**Selection by entropy at 298 K within a set of crystals of space group R-3c**

The aim was to find, among 13 crystals of space group R-3c, a crystal whose entropy at 298 K equals 38 J/(K·mol of atoms) to within 1 J/(K·mol of atoms). Each candidate was calculated in turn using PET-OMAD-S in UPET 0.3.1. The table below gives the mean nearest-neighbour distance of every candidate as known from previous calculations.

| candidate | mean nearest-neighbour distance (Å) |
|---|---|
| GaBO3 | 1.503 |
| Al2Se3 | 2.523 |
| InF3 | 2.082 |
| MgCO3 | 1.452 |
| AlF3 | 1.810 |
| Ga2Se3 | 2.530 |
| AlH3 | 1.725 |
| Rh2O3 | 2.021 |
| Al2O3 | 1.863 |
| LuBSe3 | 2.114 |
| CdCO3 | 1.492 |
| ZnCO3 | 1.453 |
| Ti2O3 | 1.996 |

The selection relied on a trend seen in earlier results for crystals of space group R-3c, in which a larger mean nearest-neighbour distance usually accompanies a higher entropy at 298 K. Ti2O3 was calculated first, with an entropy at 298 K of 18 J/(K·mol of atoms). The result lies below the target. The next candidate, Ga2Se3, has a larger mean nearest-neighbour distance (2.530 Å) and gave 39 J/(K·mol of atoms). This crystal thus satisfies the target of 38 J/(K·mol of atoms) and concludes the search.